We seek the strain along [010] under uniaxial stress for which the uniaxial stress of RuMo3Si8 (Cmmm) equals 3.271 GPa within 0.700 GPa. The calculations are done with PBEsol using VASP 6.6.1. Runs were possible only at the settings -2, -1, +1 and +2 %.

We begin at -2 %. The result is -7.416 GPa. The result so far is too low. It is known that more stretching needs more tensile stress. The next run therefore uses -1 %. It gives -3.690 GPa. A straight line through the last two runs reaches the target at about +0.9 %. The nearest available setting is +1 %. It gives 3.633 GPa. This is close enough to the target value of 3.271 GPa. The search therefore ends.